The aim is to find the pressure at which the band gap of La2BeSb2Te (P-6m2) reaches 0.238 eV, within 0.030 eV. This is determined by calculations with rev-vdW-DF2 in VASP. Runs can be carried out at 0, 1.5, 3 and 6 GPa only.

The first run, at 6 GPa, gives 0.000 eV. With the first run placed at the limit of the range and its value below the target, the choice of direction is fixed. The workflow proceeds to 3 GPa, for which the result is 0.247 eV. The result matches the target within the tolerance, and the workflow stops after two runs. From the runs on either side, the setting that gives exactly 0.238 eV is estimated by interpolation to be about 3.11 GPa.